We are looking for a formation energy of -2.97 eV/atom, within 0.10 eV/atom, among 11 crystals that contain aluminium. The formation energy is calculated for one crystal at a time, with PBE in CP2K.

The table below lists the volume per atom of each candidate, known from earlier calculations.

```
candidate   structure  volume per atom (Å³)
AlTlAsP        Pmn2_1                 25.82
La2ScAlO6       P-6m2                 14.65
Al2GaInSb4      I-42m                 31.74
AlGaTl4Sb6         Pm                 36.27
Al4As3P          Amm2                 22.96
AlGaBi2O6          R3                 12.18
TiAl2Co2W        Imm2                 13.36
Al3In2As4N        R3m                 23.18
AlFe2W        Heusler                 12.48
Li2ZrAlBO6        R3m                 13.09
Al2O3             R3m                  9.29
```

Earlier results for crystals that contain aluminium show that those with a larger volume per atom mostly have a higher formation energy. We use this to guide the choice. Starting with Al3In2As4N, we get -0.24 eV/atom. Since the result exceeds the target, the next candidate has a smaller volume per atom. This is Al2O3 (9.29 Å³), which gives -2.91 eV/atom. This crystal fits the target, and the search is done.